### Search among films that contain zirconium for a given density of states near the Fermi level

Question: which of 11 films that contain zirconium has a density of states near the Fermi level of 0.78 states/eV per atom, within 0.02 states/eV per atom? The density of states near the Fermi level is calculated with PBEsol in VASP, one candidate at a time.

The mean nearest-neighbour distance of each candidate, known from earlier calculations, is listed below.

```
candidate,crystal structure,film,mean nearest-neighbour distance (Å)
ZrVNi4(100),C2/m,11.7 Å,2.462
Zr4CuAgPt2(110),–,"9 Å, Ag at the surface",2.769
Zr5Co2Ru3(110),–,"11 Å, Co at the surface",2.677
Zr2ZnAl2Ni(010),C2/m,7.6 Å,2.537
LiZrSiAs(100),P4/nmm,7.3 Å,2.514
ZrPtSi2(010),Pmc2_1,13.9 Å,2.532
ZrVN2(10-10),R-3m,3.6 Å,1.982
ZrNiP2(100),P4/nmm,5.4 Å,2.362
ZrHfTi6(0001),–,"9 Å, Zr at the surface",2.751
ZrTiN2(010),C2/m,6.2 Å,2.046
Zr3CN(0001),R-3,5.3 Å,2.116
```

In earlier results for films that contain zirconium, mean nearest-neighbour distance and density of states near the Fermi level mostly rise together, with a larger mean nearest-neighbour distance corresponding to a higher density of states near the Fermi level. Candidates are chosen accordingly. Run 1: ZrNiP2(100), density of states near the Fermi level 0.66 states/eV per atom. The value is below the target. The next candidate, ZrVNi4(100), has a larger mean nearest-neighbour distance (2.462 Å) and gives 0.79 states/eV per atom. This is within the tolerance of the target, so this crystal is the one sought.